### Strain along [001] under uniaxial stress as a handle on the density of Ta2NbW2C5 (C2/m)

We look for the strain along [001] under uniaxial stress at which Ta2NbW2C5 (C2/m) has a density of 13.76 g/cm³, within 0.01 g/cm³, using PET-OMAD-S in UPET. Runs are possible only at the following settings: -1.5, -0.75, 0, +0.75 and +1.5 %.

The first run, at 0 %, gives 13.70 g/cm³.

So far the result is too low, and stretching a crystal usually lowers its density. That points to −1.5 % as the next setting. It gives 13.76 g/cm³.

This is within the tolerance, so the search ends here.